**Search over pressure for the wanted lattice parameter a of TiPt3Si4 (Pm)**

This part of the work searches over pressure for TiPt3Si4 (Pm) until its lattice parameter a matches 5.524 Å to within 0.002 Å, using PET-OMAD-S calculations in UPET 0.3.1. We can carry out the calculations at 0, 1.5, 3, 4.5 and 6 GPa, and at no other settings.

We started at 0 GPa and got 5.545 Å. So far the result is too high. Since pressure usually shortens the lattice parameters, we moved to 1.5 GPa next, and that gave 5.535 Å.

The linear estimate from the two most recent runs is about 3.2 GPa, so we went to the nearest available setting, 3 GPa. That gives 5.525 Å. We are now within the tolerance of the target, so no further runs are needed. In total the search took three runs.